Exercise: search 15 crystals that contain calcium for a band gap of 4.2 eV. The tolerance is 0.1 eV. We calculate one candidate at a time with PBEsol in SIESTA 5.4.2.

For each candidate, the formation energy is known from earlier work. We list them here.

```
candidate,formation energy (eV/atom)
CaLa2SiO6 (R-3),-3.34
Ca2LaTaO6 (C2/m),-3.33
CaCu5 (P6/mmm),-0.09
CaCd2 (P6/mmm),-0.35
CaTiN2 (I-42d),-1.70
CaZnCd2O4 (P3m1),-1.62
Ca2LaNbO6 (Pmm2),-3.02
Ca3Pb (Cu3Au type),-0.46
Ca4Li7Al (P2/m),-0.07
Ba2CaWO6 (I4/m),-3.02
SrCaO2 (P4/nmm),-3.04
Ca3TiAs2C (P-6m2),-0.42
CaCoAgAs2 (I-4m2),-0.32
Ba4CaO5 (I4/mmm),-2.80
CaC2 (C2/m),0.12
```

For crystals that contain calcium, earlier results link the formation energy to the band gap. A higher formation energy mostly comes with a smaller band gap. The search follows this trend.

The search begins with Ca4Li7Al, which gives 0.0 eV. We are below the target. We therefore move to a lower formation energy. The candidate CaLa2SiO6 has -3.34 eV/atom and gives 4.2 eV. That is close enough to 4.2 eV. This crystal is our answer.